### A screen of crystals that contain lithium by volume per atom

This page records a search among 11 crystals that contain lithium for a volume per atom of 11.737 Å³ (tolerance 0.300 Å³). Each candidate was calculated individually with SevenNet-l3i5 as implemented in SevenNet. The mean atomic mass is available for all candidates and is tabulated here.

```
candidate	mean atomic mass (u)
Li5SbO5 (C2/m)	21.50
Cs2LiAlH6 (Fm-3m)	30.58
LiAu4 (R-3m)	158.96
Li3Ag (P6_3/mmc)	32.17
CaLi2ZrS4 (Pc)	34.18
LiAu3O2 (R-3m)	104.97
LiHfTiBiO6 (R3)	53.83
Li2InPd (F-43m)	58.78
NaLiO2 (Cmcm)	15.48
K2LiOs2O6 (R-3)	51.05
Li2ScInO4 (I-4m2)	29.71
```

The selection is guided by earlier results for crystals that contain lithium: in these, a higher mean atomic mass mostly goes with a larger volume per atom.

1. The search begins with Li2InPd, which gives 16.531 Å³.
2. The value lies above the target. NaLiO2, whose mean atomic mass is lower at 15.48 u, is therefore calculated next and gives 11.742 Å³.

This is the crystal that was looked for, and the search concludes after two runs.